Using rVV10 in the unnamed plane-wave code, we search for the biaxial strain in the (001) plane that gives GeSnSeS (Pm) a minimum direct gap of 0.95 eV, within a tolerance of 0.01 eV. In this set of calculations, runs are possible at -1.5, 0, +1.5 and +3 % and nowhere in between.

We start at 0 % and get 0.88 eV.

Too low so far. A second run at -1.5 %, to learn the direction, gives 0.85 eV.

The last two runs, joined by a straight line, point to roughly +3.5 %. We take +3 %, the nearest option, which gives 0.95 eV.

That meets the target: at +3 %, the value is 0.95 eV, after three runs in total.

All runs so far, listed in the order they were done:

```
strain (%)  minimum direct gap (eV)
0                              0.88
-1.5                           0.85
3                              0.95
```